Task: find the pressure at which the mean nearest-neighbour distance of Co3NiSi8 (Cmmm) reaches 2.2903 Å, within 0.0030 Å. Calculations use MACE-MPA-0 in MACE 0.3.16. Calculations are restricted to the settings 0, 5, 10 and 15 GPa.

A first run at 0 GPa gives a value of 2.3231 Å. Status: the value is too high. It is known that pressure usually brings the atoms closer together. Setting 5 GPa lies on the side this indicates, and its result is 2.3047 Å. A straight line through the last two runs reaches the target at about 8.9 GPa. The nearest available setting, 10 GPa, gives 2.2882 Å. That meets the target of 2.2903 Å within the set tolerance, so no further runs are needed.